Question: which of 14 crystals that contain molybdenum has a bulk modulus of 39.4 GPa, within 1.0 GPa? The bulk modulus is calculated for one candidate at a time with rev-vdW-DF2 in CP2K. From earlier calculations, the formation energy of each candidate is:

```
candidate          formation energy (eV/atom)
WMoTe2S2 (P-6m2)                        -0.51
WMoSe4 (P-6m2)                          -0.59
TiMoN2 (P4/mmm)                         -1.14
WMo3S8 (P6_3/mmc)                       -1.09
PtMoSe4 (C2/m)                          -0.25
TaMoSe2S2 (P-6m2)                       -0.98
TaMoSe4 (P-6m2)                         -0.73
NbMoS4 (Cm)                             -1.14
W3MoTe8 (Imm2)                          -0.02
WMo3S8 (Cmcm)                           -1.09
TaMoS4 (P-6m2)                          -1.19
WMo3Te8 (Imm2)                          -0.12
MoSnTe4 (P3m1)                           0.05
PtMoS4 (P2/m)                           -0.54
```

As earlier results for crystals that contain molybdenum show, a higher formation energy usually means a lower bulk modulus. Candidates are chosen with this in mind.

WMoSe4 was calculated first and gives 47.9 GPa.

That is too high, so a crystal with a higher formation energy is next: PtMoS4, with a formation energy of -0.54 eV/atom. It gives 53.6 GPa.

PtMoS4 goes against the rule of thumb, showing that formation energy does not fully determine the result. Further candidates follow. Next, WMoTe2S2, picked for its higher formation energy of -0.51 eV/atom because the last value was too high. It returns 51.0 GPa.

With the result too high, the search moves to PtMoSe4, whose formation energy is -0.25 eV/atom, a higher value. It yields 47.9 GPa.

Next, W3MoTe8, picked for its higher formation energy of -0.02 eV/atom because the last value was too high. It returns 39.2 GPa.

This is the crystal the search was looking for, so it ends here.